Finding the share of Li replaced by Na at which Li4ScNbN4 (P2/m) reaches a target volume per atom

Which share of Li replaced by Na gives Li4ScNbN4 (P2/m) a volume per atom of 16.018 Å³, within 0.200 Å³? Runs with PBEsol in VASP 6.6.1 are carried out until this is settled. The setup permits calculations at 0, 25, 50, 75 and 100 %, and no other values can be chosen.

Starting at 50 %, the value comes out as 11.731 Å³. The value is below the target, and one run alone does not indicate the direction of change. A second run at 75 % gives 15.363 Å³. The value moved toward the target without reaching it. Continuing in the same direction, 100 % gives 15.981 Å³. This agrees with the target of 16.018 Å³ within the tolerance, which concludes the search after three runs.